The question here is which of 9 crystals of space group R3m has a minimum direct gap of 1.0 eV, within 0.1 eV. We calculate the minimum direct gap for one candidate at a time with PBE in VASP. The crystal structures had been relaxed with PBEsol before these calculations. Here are the candidates with their known mean atomic mass:

```
candidate    mean atomic mass (u)
ScAlN2                         25
AlInTeC                        70
Sc2O3                          28
ScGaN2                         36
Sn3CO8                         41
Cs2Tl2I3Cl3                   116
ScBN2                          21
ScBiO3                         60
Ge5Te4Se                       95
```

The choice is guided by a trend seen in earlier results for crystals of space group R3m: the ones with a higher mean atomic mass mostly have a smaller minimum direct gap.

First up is ScAlN2, with a minimum direct gap of 3.2 eV.

Too high, so the next candidate should have a higher mean atomic mass. We take Ge5Te4Se (95 u) and get 0.9 eV.

So this crystal matches within the tolerance, and the search stops here.